**Determination of the shear strain between [0001] and [11-20] that gives ScVSbP (P6_3mc) a specified mean nearest-neighbour distance**

The search concerns ScVSbP (P6_3mc) and asks which shear strain between [0001] and [11-20] brings its mean nearest-neighbour distance to 2.505 Å, within 0.001 Å. The answer is obtained from PBE calculations in Quantum ESPRESSO 7.5. Calculations are available only at 0, +1.12, +2.25 and +3.38 %.

At 0 %, the starting point, the calculation gives 2.522 Å. A value that is too high at the very edge of the range leaves only one direction open. Accordingly, +2.25 % is tried next, with a result of 2.505 Å. This satisfies the tolerance. The search therefore ends, having required two runs in total.